### Finding a crystal with a given band gap among crystals that contain indium

The aim was to find, among 11 crystals that contain indium, one whose band gap is 0.860 eV to within 0.090 eV, calculating candidates one after another with LDA in Quantum ESPRESSO. The formation energy of every candidate is available from earlier calculations and is collected here.

```
candidate,structure,formation energy (eV/atom)
In3Au,P4_2/mnm,-0.0141
AlGaIn6N8,P3m1,-0.4489
Al2Ga2In3P7,R3m,-0.3512
ScGaIn4N6,P3m1,-0.5740
Cs2In2Br3F3,R3m,-2.0595
Y2ScInN4,R3m,-1.6006
In3AsPN,P3m1,-0.0182
In3As2P,C2,-0.2031
Al3InN4,Cmmm,-1.1043
AlIn6As7,I-4m2,-0.2325
Y3InN4,R-3m,-1.5841
```

Among crystals that contain indium, a higher formation energy has mostly gone with a smaller band gap in earlier results, and this guides which candidate to try. For Cs2In2Br3F3, the first candidate, the band gap is 2.334 eV. The value is above the target, and the next candidate therefore has a higher formation energy. For Al3InN4, with -1.1043 eV/atom, the result is 3.159 eV. With Al3InN4 the value moved the wrong way, so the formation energy is not the only factor at work, and we carried on with the remaining candidates. Since the result is too high, we chose In3AsPN, whose formation energy is higher at -0.0182 eV/atom, and obtained 0.000 eV. A straight line through the last two results puts the target at a formation energy of about -0.3139 eV/atom. Of the remaining candidates, Al2Ga2In3P7 (-0.3512 eV/atom) comes nearest, and it gives 0.888 eV. With this the target of 0.860 eV is met within the tolerance, and this crystal is the answer.